To find the biaxial strain in the (001) plane at which Hg4TeSe3 (P-43m) has a volume per atom of 29.60 Å³ (within 0.04 Å³), I ran Stillinger-Weber calculations in LAMMPS 22 Jul 2025. Calculations can only be done at 0, +1, +2 and +3 %.

I started at +2 %, which gives 29.92 Å³. So far the value is too high. The next setting follows from the fact that stretching a crystal usually gives it more volume, which points to +1 %. Its result is 29.70 Å³.

The change was in the right direction but fell short, so I continued to 0 %, which gives 29.48 Å³. There is no setting between 0 % and +1 %, and the target of 29.60 Å³ sits between their results without either being within the tolerance. The closest is +1 %, giving 29.70 Å³. A linear estimate for the target is about +0.5 %.